Aim: find the biaxial strain in the (001) plane at which ZrHf5N6 (P2/m) has a mean nearest-neighbour distance of 2.237 Å (tolerance 0.001 Å). Method: PBEsol, run in VASP. We are restricted to -1, 0, +1 and +2 %. Any other setting cannot be run.

At −1 % the result is 2.228 Å.

The result is too low, and stretching a crystal usually moves its atoms apart. Moved to 0 % accordingly, which gives 2.236 Å.

Inside the tolerance, so search finished. Total: two runs.